Which of the crystals that contain iodine reaches the target band gap

Among 13 crystals that contain iodine, we look for a band gap of 3.43 eV, within 0.20 eV, and run PBE in the unnamed code on one candidate at a time. From earlier calculations, the mean nearest-neighbour distance of each candidate is known:

| candidate | structure | mean nearest-neighbour distance (Å) |
|---|---|---|
| CdAg2IN | P4/mmm | 2.4943 |
| Cs2RbSn3I9 | P-3m1 | 3.3933 |
| Cs2GaCuI6 | Fm-3m | 3.1164 |
| Na3CuI4 | P-43m | 2.8259 |
| Cs2TlPb3I9 | P-3m1 | 3.3987 |
| Zr2Pb2I3N3 | Pmm2 | 2.5734 |
| ZnNiIN | R3m | 2.2844 |
| SnP2H5CI3 | Amm2 | 1.8525 |
| Cs2IBr | R-3m | 3.7714 |
| K3IBr2 | P-3m1 | 3.4069 |
| Na2CaIN | P4/mmm | 2.6260 |
| Ba2IBrF2 | P4mm | 2.9589 |
| PbP2H5CI3 | Amm2 | 1.9058 |

The choice follows a trend in earlier results for crystals that contain iodine: a larger mean nearest-neighbour distance usually comes with a larger band gap.

Our first calculation, on Cs2IBr, returns 3.88 eV. Too high. The next candidate, Cs2TlPb3I9, has a smaller mean nearest-neighbour distance (3.3987 Å) and yields 1.52 eV. Too low. The next candidate, K3IBr2, has a larger mean nearest-neighbour distance (3.4069 Å) and yields 3.69 eV. The screening stops at this point. For the target of 3.43 eV, the results so far and the guiding rule call for a mean nearest-neighbour distance between 3.3987 Å and 3.4069 Å. None of the candidates still untried lies in that interval. Of the crystals computed, K3IBr2 comes closest, with 3.69 eV.